Search over share of Zn replaced by Cd for a chosen lattice parameter a of ZnO (zinc blende)

For ZnO (zinc blende), the share of Zn replaced by Cd is varied until the lattice parameter a reaches 5.0286 Å within 0.0300 Å. All runs use PBE in VASP. The set of permitted settings is limited to 0, 25, 50, 75 and 100 %.

The search starts at 0 %, where the result is 4.6290 Å.
With the first run at an end of the range and its value too low, only one direction is left to explore. The workflow continues with 50 %: 4.8843 Å.
From the last two runs, a linear estimate places the target at about 78 %. At 75 %, the nearest setting available, the result is 5.0164 Å.
That lies within the tolerance, which ends the search.